**A computational search of crystals that contain phosphorus for a specified estimated Vickers hardness**

We search 8 crystals that contain phosphorus for one with an estimated Vickers hardness of 8 GPa to within 1 GPa, computing each candidate in turn with PET-OMAD-S in UPET. Previous calculations provide the following values of bulk modulus for the candidates:

```
candidate       structure  bulk modulus (GPa)
Ga3InB2P6            P3m1               91.48
AlIn2As2P           I-4m2               61.57
Al5In3Sb2As2P4         Cm               62.74
In4SbAsP2           I-42m               53.63
Al2GaP2N             Imm2               99.98
Al3InP4               R3m               77.66
Ga2PN               P-4m2              114.29
Al2Ga3InP6           P3m1               76.63
```

Earlier results for crystals that contain phosphorus show that a higher bulk modulus mostly goes with a higher estimated Vickers hardness, which guides the choice of candidates.

1. The first candidate is Ga2PN, with an estimated Vickers hardness of 10 GPa.
2. The value is too high. Next comes Ga3InB2P6, with a lower bulk modulus of 91.48 GPa, giving 7 GPa.

This is the crystal sought, and the search ends after two runs.